Target: a mean nearest-neighbour distance of 2.3685 Å for BaPb3O4 (I4mm), tolerance 0.0008 Å. Variable: strain along [100] under uniaxial stress. Calculations: SevenNet-0 in SevenNet 0.13.0. The accessible settings are limited to -0.75, 0, +0.75 and +1.5 %.

The first run, at +0.75 %, gives 2.3709 Å. Stretching a crystal usually moves its atoms apart. With the value too high, this points to 0 % as the next setting. Result: 2.3670 Å. The results for the adjacent settings 0 % and +0.75 % enclose 2.3685 Å, yet each lies outside the tolerance. The closest result belongs to 0 % and amounts to 2.3670 Å. Joining the two results by a straight line gives an estimate of about +0.29 % for the target.